For Zr3Hf2N5 (C2/m), the biaxial strain in the (010) plane is sought at which the volume per atom equals 11.260 Å³ within 0.040 Å³. The search uses PBEsol as implemented in VASP. Only the settings -2.4, -1.2, 0, +1.2 and +2.4 % are available for these runs.

The first run, at 0 %, gives 11.617 Å³. It is known that stretching a crystal usually gives it more volume. With the present value too high, the search therefore moves to −1.2 %, which returns 11.442 Å³. The last two points, joined by a straight line, meet the target at around −2.4 %. Taking the nearest available setting, −2.4 %, the result is 11.268 Å³. This falls within tolerance, so the search is complete after three runs.